# Search among crystals that contain arsenic for a given formation energy

Sought among 11 crystals that contain arsenic: a formation energy of -0.8936 eV/atom, within 0.0200 eV/atom. Candidates are calculated one at a time with PBEsol in the unnamed code. Already known mean atomic mass per candidate:

| candidate | structure | mean atomic mass (u) |
|---|---|---|
| Al5Ga3As4P4 | Cm | 47.98 |
| In4SbAsP2 | R3m | 89.74 |
| Al3InAsP3 | Pmm2 | 45.45 |
| AlAsN2O | Cc | 29.18 |
| AlGa3As2N2 | Cm | 51.75 |
| Ga3AsN4 | P3m1 | 42.51 |
| Al6SbAsP4 | Cm | 40.21 |
| SrFe2As2 | I4/mmm | 69.83 |
| Ga4AsP3 | Cm | 55.84 |
| Al2AsP | P3m1 | 39.96 |
| Ga7SbAs6 | R3m | 75.67 |

Earlier results for crystals that contain arsenic show that a higher mean atomic mass mostly goes with a higher formation energy. This guides the choice of candidates. For Al3InAsP3, the first candidate, formation energy is -0.4404 eV/atom. The value is above the target, so the next candidate has a lower mean atomic mass. This is AlAsN2O (29.18 u), which gives -0.8817 eV/atom. This crystal is the one looked for, and the search ends here.